# Search among crystals of space group P3m1 that contain oxygen for a target density

Aim: among 13 crystals of space group P3m1 that contain oxygen, find one with a density of 5.980 g/cm³ (tolerance 0.100 g/cm³). Each candidate is calculated in turn with PET-OMat-S+D3(BJ), using UPET.

Each candidate's mean atomic mass, known beforehand, is listed below.

```
candidate,mean atomic mass (u)
ZnCdO2,52.45
LaLuO3,72.38
Ba2SrZr2SnO9,53.83
GdYO3,58.83
MgZnO2,30.42
ScGa2InO6,39.52
MgZn2O3,33.84
LaYO3,55.16
YScO3,36.37
ZrWMoO8,45.36
Zn2CdO3,48.53
LaGdO3,68.83
MgZn3O4,35.56
```

Earlier results for crystals of space group P3m1 that contain oxygen show that those with a higher mean atomic mass mostly have a higher density. Used this to choose the next candidate.

For ZrWMoO8, taken first, the calculated density is 4.455 g/cm³. That is below the target. Moved to a higher mean atomic mass with GdYO3, at 58.83 u. Result: 7.087 g/cm³. From a linear estimate the target should lie at a mean atomic mass of about 53.16 u. The nearest candidate still untried is Ba2SrZr2SnO9, at 53.83 u, which gives 6.157 g/cm³. Linear estimate from the last two results: target near a mean atomic mass of 52.88 u. Closest remaining candidate is ZnCdO2 (52.45 u). Result: 6.101 g/cm³. The value is too high, so the next pick has a lower mean atomic mass. Zn2CdO3, with 48.53 u, gives 5.973 g/cm³. Match found: this is the crystal that was looked for. Search closed.